This page records a search for the strain along [100] under uniaxial stress that brings the uniaxial stress of Al13Os4 (C2/m) to -1.752 GPa (tolerance 0.300 GPa), using PBE as implemented in VASP. The setting may take the values -1.5, -0.75, +0.75 and +1.5 % and no others.

The first run, at +0.75 %, gives 1.562 GPa. So far the value is too high. It is known that more stretching needs more tensile stress. The search therefore continues with -1.5 %, and the result is -3.430 GPa. The last two runs, joined by a straight line, point to approximately -0.74 %. At -0.75 %, the closest available setting, the value is -1.666 GPa. As this lies within the tolerance around the target value, -1.752 GPa, the search stops here after three runs.